Among 11 crystals of space group P-43m, the question is which has a lattice parameter a of 6.33 Å, within 0.03 Å. To answer it, candidates are calculated in turn with optB88-vdW in CP2K. Before the search begins, the mean atomic mass is already available for every candidate, as shown below.

| candidate | mean atomic mass (u) |
|---|---|
| SiGe4Sn3 | 84 |
| Ga4As3P | 67 |
| In4As3P | 89 |
| Ga4BiSb3 | 107 |
| Cd4TeSe3 | 102 |
| TaCu3Se4 | 86 |
| Na2Cd3Te4 | 99 |
| Na2Cd3Se4 | 78 |
| Al4As3P | 45 |
| Ga4Bi3Sb | 128 |
| Si7Ge | 34 |

For crystals of space group P-43m, previous results suggest a simple guide: where the mean atomic mass is higher, the lattice parameter a is mostly larger as well. The candidates are picked with this in mind.

1. The first calculation, for Al4As3P, gives a lattice parameter a of 5.67 Å.
2. That is too low, so the next candidate has a higher mean atomic mass: In4As3P, with 89 u. It gives 6.16 Å.
3. Joining the last two results by a straight line, the target falls at a mean atomic mass of roughly 104 u. Among those left, Cd4TeSe3 with 102 u is nearest, and its result is 6.32 Å.

That is within the tolerance of the target, and this crystal is the one we wanted.